The task is to find the pressure at which the density of TiSnC2 (R-3m) reaches 6.830 g/cm³, within 0.008 g/cm³. We answer this with SevenNet-l3i5 calculations in SevenNet 0.13.0. The available settings are 0, 1.5, 3 and 6 GPa. Nothing in between can be computed.

The first setting is 0 GPa, which gives 6.740 g/cm³.

We know that pressure raises the density. With the current value too low, that points towards 3 GPa, and the run there gives 6.827 g/cm³. That is close enough to 6.830 g/cm³, and the search ends after two runs.